Setting the band gap of BP (zinc blende) by means of the strain along [111] under uniaxial stress

I searched for the strain along [111] under uniaxial stress at which the calculated band gap of BP (zinc blende) equals 1.229 eV within 0.030 eV. All runs used PBE in GPAW. The structures used here had previously been relaxed with PBEsol. I could run the calculations only at the following settings: -4.5, -3, -1.5 and 0 %.

My first calculation was made at 0 % and gave 1.360 eV. Since the first result, taken at the outermost setting, was too high, only one direction was left to explore. The next run used -1.5 % and returned 1.232 eV. This falls within the tolerance, and the search was complete.